Choosing the pressure that gives CsCl (CsCl type) a target maximum zone-centre phonon frequency without LO shift

Here is a search problem. For CsCl (CsCl type), at which pressure does the maximum zone-centre phonon frequency without LO shift come to 155.8 cm⁻¹ within 3.0 cm⁻¹? The runs use PET-OMAD-S in UPET. Only the settings 0, 1.5, 3, 4.5 and 6 GPa are open to us, so we work with these.

Run one is at 4.5 GPa and yields 142.4 cm⁻¹.

Since the result is too low and one point says nothing about the trend, we also try 6 GPa. This gives 154.5 cm⁻¹.

That is within the tolerance of the target, so no further runs are needed.